Target static permittivity for LaAgO2 (R-3m): scan of pressure

Calculations with PBEsol in VASP 6.6.1 determine the pressure that brings the static permittivity of LaAgO2 (R-3m) to 11.03 within 0.08. Runs are possible only at 0, 2.5, 5 and 10 GPa.

At 10 GPa the value is 10.37. The first run used the extreme setting, and its value was too low, so only settings on one side remain. Next is 2.5 GPa, giving 11.25. A straight line through the last two runs reaches the target at about 4.4 GPa. The nearest available setting, 5 GPa, gives 10.87. Between 2.5 GPa and 5 GPa the result passes 11.03, but neither setting is close enough. Best available: 5 GPa, 10.87. Estimated crossing by linear interpolation: about 3.9 GPa.